Screening crystals that contain tin for a chosen density

Which of 13 crystals that contain tin has a density of 6.04 g/cm³, within 0.10 g/cm³? The search answers this by calculating one candidate at a time with PBE in GPAW 26.7.0. The table below lists the known mean atomic mass of each candidate.

| candidate | structure | mean atomic mass (u) |
|---|---|---|
| Fe8Si6GeSn | R3 | 50.41 |
| ScGeSnSb3Te8 | Pm | 115.88 |
| Si2GeSnO8 | Immm | 31.29 |
| SnSe2 | Fd-3m | 92.22 |
| Cs4SnPCl3 | P-6m2 | 87.52 |
| Mg2Zn3SnSe3S3 | P31m | 58.05 |
| Si2GeSn | P-4m2 | 61.88 |
| TiReSnTe6 | Cm | 124.27 |
| Ti2WSnS8 | C2/m | 54.56 |
| SnTe | R3m | 123.16 |
| WSn2 | P6_422 | 140.42 |
| Si3GeSn2N8 | Pm | 36.17 |
| Ge3Sn4Pb | P3m1 | 112.49 |

Among crystals that contain tin, a higher mean atomic mass mostly goes with a higher density. The search uses this to pick candidates.

The first run is for Si3GeSn2N8. It gives 4.64 g/cm³.

The target is higher than this. A higher mean atomic mass is needed. Si2GeSn, with 61.88 u, yields 4.13 g/cm³.

Contrary to the rule of thumb, Si2GeSn moved the result away from the target. Other factors besides the mean atomic mass play a part. The search goes on from here. To bring the value up, SnSe2 is chosen for its higher mean atomic mass (92.22 u). Result: 5.46 g/cm³.

A straight line through the last two results puts the target at a mean atomic mass of about 105.45 u. Among the remaining candidates, Ge3Sn4Pb comes nearest, at 112.49 u. It gives 5.80 g/cm³.

The last two results define a straight line. It reaches the target at a mean atomic mass of about 126.80 u. TiReSnTe6 is nearest among those left, at 124.27 u, and it gives 6.80 g/cm³.

By a straight line through the last two points, the target lies near a mean atomic mass of 115.32 u. Of the candidates left, ScGeSnSb3Te8 is closest, with 115.88 u. It yields 5.97 g/cm³.

The target of 6.04 g/cm³ is reached within the tolerance. This crystal is the answer, found after six runs.